### Screening crystals that contain phosphorus by density

Which of 10 crystals that contain phosphorus has a density of 4.2 g/cm³, within 0.1 g/cm³? We calculate the density for one candidate at a time, with PBE in the unnamed plane-wave code.

The mean atomic mass of every candidate is already known. The table lists it.

| candidate | structure | mean atomic mass (u) |
|---|---|---|
| Ga4SbAs2P | P-42m | 72.7 |
| GaPO4 | P3_121 | 27.4 |
| ZnPbSbP | I2_12_12_1 | 106.3 |
| Ga3Sb2P | Imm2 | 80.6 |
| Al6As5P | Cm | 47.3 |
| In6AsP5 | Cm | 76.6 |
| Ga3InP4 | P3m1 | 56.0 |
| Hf2Si2PCl | P4mm | 79.9 |
| Ti2InNi2P | R3m | 59.8 |
| Y4P3F3 | P2/m | 50.6 |

Among crystals that contain phosphorus, a higher mean atomic mass mostly goes with a higher density, as earlier results show. This guides our next pick. The first candidate is Al6As5P. Its density comes out as 3.4 g/cm³. Below the target. Next comes Ga3InP4, with a higher mean atomic mass of 56.0 u. It gives 4.2 g/cm³. This crystal meets the target. No further calculation is needed.